The question is at which pressure the band gap of LaScO3 (P3m1) reaches 4.04 eV, within 0.01 eV. We answer it with r2SCAN calculations in VASP. No settings other than 0, 2, 4 and 8 GPa can be used for a run.

Run 1 is made at 0 GPa. Result: 3.96 eV.

Because the opening run was made at an extreme setting and already gave a value that is too low, the search can only move in one direction. We continue with 4 GPa, which yields 4.04 eV. The result is within the tolerance, which completes the search. In total we made two runs.